The search looks among 8 crystals of space group Pmm2 for one with a density of 9.5 g/cm³, within 0.2 g/cm³. Each candidate is calculated in turn with PBE in CP2K. The table lists the candidates with their known mean atomic mass.

| candidate | mean atomic mass (u) |
|---|---|
| Ti2TaMoSi4 | 60.62 |
| Ba2HfTiO6 | 59.70 |
| Si4Sn3C | 60.06 |
| ZrTi3Si4 | 43.40 |
| CaHfSnPbO6 | 64.05 |
| TaNb3Sb4 | 118.34 |
| Hf2WMoSi4 | 93.64 |
| ZrTiTaV | 92.75 |

Earlier results for crystals of space group Pmm2 show that those with a higher mean atomic mass mostly have a higher density. This trend guided the choice of candidates.

ZrTiTaV is calculated first. Its density comes out as 8.6 g/cm³. This is too low. A crystal with a higher mean atomic mass is next. This is Hf2WMoSi4, with a mean atomic mass of 93.64 u. It gives 9.6 g/cm³. This crystal is therefore the one sought.